To find which of 11 crystals that contain lead reaches an elastic constant C33 of 131.5 GPa to within 8.0 GPa, candidates were calculated in turn using PBEsol as implemented in the unnamed code. Values of the mean nearest-neighbour distance from earlier calculations are available for all candidates and are given in the table.

\begin{tabular}{lr}
\hline
candidate & mean nearest-neighbour distance (Å) \\
\hline
GePb4Te5 (R-3m) & 3.1482 \\
Ba2ZrPbO6 (P4/mmm) & 2.2696 \\
SiGePb6O2 (P4/mmm) & 2.6647 \\
ZrTiPb2O6 (P4/mmm) & 2.1477 \\
Ge11Pb (P3m1) & 2.4849 \\
CdPb2SeS2 (P-3m1) & 2.8619 \\
Sn2Pb2TeSe2S (P4/mmm) & 2.9652 \\
PbSb2O6 (R3) & 2.0558 \\
LaScPb (I4/mmm) & 3.1730 \\
MgPbO3 (R3c) & 2.0762 \\
MgPb2Br6 (P-31m) & 2.7644 \\
\hline
\end{tabular}

Earlier results for crystals that contain lead show that those with a larger mean nearest-neighbour distance mostly have a lower elastic constant C33, and this trend guided the choice.

The search begins with GePb4Te5, which gives 70.7 GPa. As the value is below the target, CdPb2SeS2 is chosen next for its smaller mean nearest-neighbour distance of 2.8619 Å, and it gives 91.2 GPa. A straight line through the last two results puts the target at a mean nearest-neighbour distance of about 2.2991 Å. Of the remaining candidates, Ba2ZrPbO6 comes closest with 2.2696 Å, and it gives 272.1 GPa. The straight line connecting the two most recent results reaches the target at a mean nearest-neighbour distance of about 2.7300 Å, so MgPb2Br6, with 2.7644 Å, is calculated next. It gives 42.1 GPa. Drawing a straight line through the last two points suggests a mean nearest-neighbour distance of roughly 2.5721 Å, and Ge11Pb, at 2.4849 Å, is the closest candidate left. Its value is 131.1 GPa. Its result meets the target of 131.5 GPa within the tolerance, which identifies it as the crystal sought.